We ask at which pressure the density of MnNi (Amm2) reaches 9.29 g/cm³, within 0.04 g/cm³, and answer this with rev-vdW-DF2 calculations in VASP. It should be kept in mind that the calculations were restricted to 0, 5, 10 and 15 GPa.

A first calculation at 0 GPa gives a value of 8.60 g/cm³. The current value is too low, and the physics offers a clear guide here: pressure raises the density. Following this, the search turns to 5 GPa, where the value is 8.87 g/cm³. From a linear estimate based on the last two runs, the target should lie near 12.8 GPa. A run at the nearest available setting, 15 GPa, gives 9.30 g/cm³. That result is close enough to the target, so no further runs are needed. In total the search took three runs.